# Tuning the volume per atom of Ge (I4/mmm) by pressure

For Ge (I4/mmm), the volume per atom should reach 23.6 Å³, give or take 0.1 Å³. The setting varied is the pressure, and each run uses PBEsol in the unnamed plane-wave code. Runs are available only at the following settings: -2, -1, 0, 0.3, 0.7, 1.5, 3, 5, 7.5 and 10 GPa.

Starting at 0 GPa, the calculation gives 24.2 Å³. The value so far is too high. Since pressure lowers the volume per atom, the next setting to try is 5 GPa, and it gives 22.6 Å³.

The last two runs, joined by a straight line, give an estimate of about 1.87 GPa. The next run therefore goes to 1.5 GPa, the nearest available setting, giving 23.6 Å³. The result lies within the tolerance, and the search is finished.

For reference, here are all the runs described above, in the order they were carried out.

```
pressure (GPa)  volume per atom (Å³)
0                               24.2
5                               22.6
1.5                             23.6
```